Goal: find the pressure at which the band gap of YCl3 (P6_3/m) reaches 4.64 eV, within 0.01 eV. Calculations with r2SCAN in GPAW. The grid of settings is fixed at 0, 1, 2 and 3 GPa, so every run has to use one of these.

At 0 GPa the result is 4.47 eV. Starting at an end of the range gave a value that was too low. That leaves settings on one side only. The next run uses 2 GPa and gives 4.61 eV. The step went the right way but too little. At 3 GPa the result is 4.64 eV. This is within tolerance of the target, so the search ends.